The task is to find the biaxial strain in the (10-10) plane that gives ScInN2 (R-3m) a minimum direct gap of 2.121 eV. The result may differ from the target by 0.030 eV. Each run uses PBEsol in Quantum ESPRESSO. The available settings are limited to -2.4, -1.2, 0, +1.2 and +2.4 %.

The first setting tried is -2.4 %. The calculation gives 2.695 eV. With the starting setting at the edge of what is available and its result above the target, the search can only proceed in one direction. It moves to 0 %, where the calculation returns 2.526 eV. The change was in the right direction. It was too small. A run further on, at +1.2 %, gives 2.324 eV. A linear estimate from the last two runs puts the target near +2.4 %. The closest setting that can be used is +2.4 %. The run there gives 2.102 eV. That meets the target of 2.121 eV. No further runs are needed.

The runs described above are summarized in the next table. Their order is the order in which they were made.

```
strain (%),minimum direct gap (eV)
-2.4,2.695
0,2.526
1.2,2.324
2.4,2.102
```